Strain along [0001] under uniaxial stress as a control on the density of states near the Fermi level of TiWN (P3m1)

Which strain along [0001] under uniaxial stress gives TiWN (P3m1) a density of states near the Fermi level of 0.393 states/eV per atom, within 0.004 states/eV per atom? We answer this with PBE calculations in ABINIT 10.8.3. Runs are available at -3, -1.5, 0, +1.5 and +3 % and at no other setting, so the answer must be one of these.

A first calculation at 0 % gives 0.426 states/eV per atom. The value lies above the target. A single run gives no direction, so we add a second run at +3 %, which gives 0.476 states/eV per atom. A straight line through the last two runs reaches the target at about −2.0 %. The nearest available setting is −1.5 %, which gives 0.402 states/eV per atom. The value approaches the target but does not reach it. At −3 %, further along, we get 0.382 states/eV per atom. The search ends without a match. Between the neighbouring settings −3 % and −1.5 % the result crosses 0.393 states/eV per atom, yet both miss the tolerance. −1.5 % gives the nearest value, 0.402 states/eV per atom, and the crossing lies at about −2.2 % by linear interpolation.